At which pressure does the mean nearest-neighbour distance of NbW5 (Cmmm) reach 2.7176 Å, within 0.0020 Å? We answer this with PET-MAD-S 1.6 calculations in UPET 0.3.1. Only the settings 0, 3, 6 and 12 GPa are available, so the search is limited to these values.

The first run, at 0 GPa, gives 2.7409 Å.

Because pressure usually brings the atoms closer together and the current value is too high, the next setting to try is 3 GPa. This yields 2.7295 Å.

The linear estimate from the last two runs puts the target near 6.1 GPa. We run at 6 GPa, the closest setting available, and get 2.7186 Å.

That is within the tolerance, and the search ends after three runs.